**Strain along [1-100] under uniaxial stress required for a specified band gap in B2PN (P3m1)**

At which strain along [1-100] under uniaxial stress does the band gap of B2PN (P3m1) come to 1.618 eV, within 0.002 eV? Calculations with B3PW91 in PySCF 2.15.1 answer this. Before these calculations, all structures had been relaxed with PBEsol. The set of permitted settings is -0.5, 0, +0.5 and +1 %. Runs outside this set are not possible.

The first run, at -0.5 %, gives 1.516 eV. The extreme setting used first gave a value below the target, so the search continues on one side only, with 0 %. The result is 1.610 eV.

Continuing in the same direction, the run at +1 % gives 1.619 eV. The run at +1 % gives 1.619 eV, which meets the target of 1.618 eV. Total: three runs.